### Identifying a crystal with a specified effective electron mass among crystals that contain aluminium

The aim of this search is to find which of 9 crystals that contain aluminium has an effective electron mass of 0.13 mₑ, within 0.01 mₑ. The effective electron mass is calculated for one candidate at a time with PBE in VASP. Earlier calculations provide the band gap for every candidate, as set out in the following table.

| candidate | structure | band gap (eV) |
|---|---|---|
| AlInN2O8 | C2 | 3.11 |
| Lu2AlGaIn2N6 | Pm | 1.35 |
| Al2GaIn3As4P2 | C2 | 0.54 |
| Al5Sb3As2 | I-4m2 | 1.06 |
| Al6GaSbAs6 | Imm2 | 0.96 |
| AlGaO3 | R3 | 3.67 |
| Al3Ga4As7 | R3m | 0.60 |
| AlInS3 | R32 | 1.29 |
| Al2GaAs3 | P3m1 | 0.94 |

The choice among the candidates draws on earlier results for crystals that contain aluminium, in which those with a larger band gap mostly also have a larger effective electron mass.

The search started from Al6GaSbAs6, for which the calculated effective electron mass is 0.11 mₑ.

Because the result is too low, a candidate with a larger band gap followed, namely Al5Sb3As2 with 1.06 eV. The calculated value is 0.11 mₑ.

The result lies below the target. Accordingly, AlInS3 was selected, whose band gap of 1.29 eV is larger. Its calculation yielded 0.13 mₑ.

This crystal is therefore the one sought, and the search is concluded after three runs.